**Screening crystals of space group Pmm2 by transverse speed of sound**

There are 11 crystals of space group Pmm2 to choose from, and the one wanted has a transverse speed of sound of 3.596 km/s, to within 0.080 km/s. Its transverse speed of sound is found by calculations with PBE in the unnamed plane-wave code, done for one candidate after another. Earlier calculations give the mean nearest-neighbour distance for every candidate, as shown in the following table.

```
candidate   mean nearest-neighbour distance (Å)
Al4SbAs2P                                  2.46
SrCaTi2O6                                  2.01
SrCaHf2O6                                  2.14
SrZr2PbO6                                  2.16
NbVN2                                      2.14
In2CuAg4Pd                                 2.84
SrSn2PbO6                                  2.17
SrHf2SnO6                                  2.15
LiInTeO                                    2.32
BaSrHfTiO6                                 2.12
KLaSn2O6                                   2.20
```

For crystals of space group Pmm2, previous calculations suggest that a larger mean nearest-neighbour distance usually goes together with a smaller value of the transverse speed of sound. The search made use of this trend. For the first candidate, SrCaTi2O6, the calculated transverse speed of sound is 3.686 km/s. The result lies above the target, so BaSrHfTiO6 is tried next, as its mean nearest-neighbour distance is larger (2.12 Å). It gives 3.526 km/s. With this value inside the tolerance, this crystal is the one that was looked for.